# Finding the share of Bi replaced by P that gives Ca4BiSbO (I4mm) the right volume per atom

The question is which share of Bi replaced by P gives Ca4BiSbO (I4mm) a volume per atom of 24.484 Å³, within a tolerance of 0.100 Å³. Each step is a calculation with PBEsol, carried out in Quantum ESPRESSO. Because runs can only be performed at 0, 33.3, 66.7 and 100 %, the question comes down to choosing among these settings.

At 66.7 %, the opening run comes out at 23.834 Å³. Too low, then. With just one result there is no telling which way to turn, so the search tries 0 % next and obtains 25.340 Å³. A linear estimate from the last two runs points to roughly 38 %, so the next run uses the nearest available setting, 33.3 %, and yields 24.509 Å³. The result sits close enough to the target to count as a hit, and the search finishes after three runs.